Here the question is which of 13 crystals that contain ruthenium reaches a mean nearest-neighbour distance of 2.213 Å, within 0.030 Å. The candidates are calculated with SevenNet-0 in SevenNet, one at a time. The following table lists the candidates together with their mean atomic mass, which is already known.

```
candidate,mean atomic mass (u)
ZrRuMo4N6 (P3m1),55
PtRuRe2Si2 (Pmn2_1),121
Ca2ZrRuO6 (I4/m),37
ZrRuP (Pnma),74
Nb2IrRuO8 (Cmmm),51
IrRu3 (R-3m),124
Mg2RuO4 (Cmce),31
NiRu5 (P-6m2),94
Al2Ru5 (R-3m),80
NbIrRu2 (Heusler),122
Co3Ni3Ru2 (P4mm),69
AlRuBi2O6 (R3),64
Ca2HfRuO6 (P4/mmm),46
```

For crystals that contain ruthenium, a higher mean atomic mass has mostly gone together with a larger mean nearest-neighbour distance in earlier results. We use this to decide which candidate to try. For the first candidate, AlRuBi2O6, the mean nearest-neighbour distance is 2.034 Å. That is too low, so the next candidate should have a higher mean atomic mass: Al2Ru5, at 80 u. It gives 2.579 Å. A linear estimate from the two most recent results suggests a mean atomic mass of roughly 69 u. The closest candidate left is Co3Ni3Ru2, at 69 u, which yields 2.515 Å. After three runs, it is worth taking stock. The rule behind the search, together with the values computed so far, places the wanted mean atomic mass between 64 u and 69 u. None of the candidates left to try has a value in that interval, so the search stops at this point. Of the crystals computed, AlRuBi2O6 came closest, at 2.034 Å.